Objective: find the biaxial strain in the (0001) plane at which the volume per atom of LuYO3 (P3m1) reaches 12.72 Å³, within 0.01 Å³. Method: PET-OMAD-S calculations in UPET. Only the settings -3, -2, -1 and 0 % can be run.

The search starts at 0 %, which gives 12.91 Å³.

Stretching a crystal usually gives it more volume. With the value too high, this points to -2 % as the next setting. Result: 12.72 Å³. The result meets the target of 12.72 Å³ within tolerance. The search ends after two runs.